### Searching crystals of three elements for a chosen volume per atom

This search goes through 12 crystals of three elements to find one with a volume per atom of 34.85 Å³, within 0.80 Å³. The volume per atom is calculated with PBE in GPAW 26.7.0, one candidate at a time. We already know the mean atomic mass of all candidates. It is listed below.

| candidate | structure | mean atomic mass (u) |
|---|---|---|
| WMoN2 | Amm2 | 77 |
| GaInTe2 | I222 | 110 |
| MnFeNi2 | C2/m | 57 |
| RuWC2 | P3m1 | 77 |
| CaMnO3 | I4/mcm | 29 |
| TaNb3Sb4 | Pmm2 | 118 |
| ScGaN2 | P-4m2 | 36 |
| Na6CdCl8 | Fm-3m | 36 |
| TaCrSe4 | Cmmm | 91 |
| TiMo3N4 | P-3m1 | 49 |
| InAuTe2 | R3m | 142 |
| MnFe2Co9 | P4/mmm | 58 |

Among crystals of three elements, those with a higher mean atomic mass have mostly shown a larger volume per atom in earlier results. That rule guides the choice here.

1. Starting with Na6CdCl8, the calculation yields 24.51 Å³.
2. That falls short, so the next candidate is WMoN2, with a higher mean atomic mass of 77 u. Its result is 10.25 Å³.
3. The result for WMoN2 moved away from the target, against the rule of thumb. So mean atomic mass is not all that counts, and the search continues. Because the result is too low, we choose InAuTe2, whose mean atomic mass of 142 u is higher. Its result is 34.57 Å³.

That value is close enough to the target of 34.85 Å³, and this crystal is the one the search was after. It took three runs.